Finding the biaxial strain in the (10-10) plane at which ZrMoN2 (R-3m) reaches a target density

For ZrMoN2 (R-3m), we look for the biaxial strain in the (10-10) plane that brings the density to 8.12 g/cm³, within 0.01 g/cm³. The runs are done with PBE in VASP. Runs can only be done at -1.5, -0.75, 0, +0.75 and +1.5 %. Nothing in between is available.

Starting at 0 %, the calculation returns 8.05 g/cm³.
So far the result is too low. It is known that stretching a crystal usually lowers its density. This points to −0.75 % as the next setting, and it gives 8.10 g/cm³.
The target is still ahead in the same direction. At −1.5 %, the result is 8.15 g/cm³.
Settings −1.5 % and −0.75 % are neighbours, and their results enclose 8.12 g/cm³. Both miss the tolerance. The best available choice is −0.75 %, giving 8.10 g/cm³, while a straight line between the two results crosses the target at about −1.05 %.